This part concerns GaSe (P6_3/mmc). Using MS2 calculations in GPAW, I search for the number of layers at which its ionisation energy is 5.441 eV, give or take 0.030 eV. All structures were relaxed beforehand with PBE+D3(BJ), and I kept them fixed for the calculations reported here. I can only run calculations at the following settings: 1, 2, 3 and 4 layers.

My first calculation was at 1 layer. The result is 6.094 eV. Since the first value, taken at one end of the available settings, was too high, the remaining candidates all lie on a single side. Next comes 2 layers, and it gives 5.722 eV. The change was in the right direction but too small. At 3 layers, further along, the result is 5.548 eV. The result is still short of the target, so I went further, to 4 layers. The result there is 5.458 eV. This meets the target within the tolerance, so I concluded the search after four runs.